This search finds the biaxial strain in the (001) plane that brings the density of Re4Se3S5 (Pm) to 8.969 g/cm³, with a tolerance of 0.030 g/cm³. All runs were done with PBE+D3(BJ) in VASP. For this question, the choice is limited to -4.5, -3, -1.5 and 0 %, since those are the only settings at which runs are possible.

We start at 0 %. This gives 8.630 g/cm³. At this point the result is too low. It is known that stretching a crystal usually lowers its density. Following that, the next run uses −3 %, and the value there is 8.974 g/cm³. This is acceptably close to the target of 8.969 g/cm³, so the search is complete. An interpolation between the runs places an exact 8.969 g/cm³ at about −2.96 %.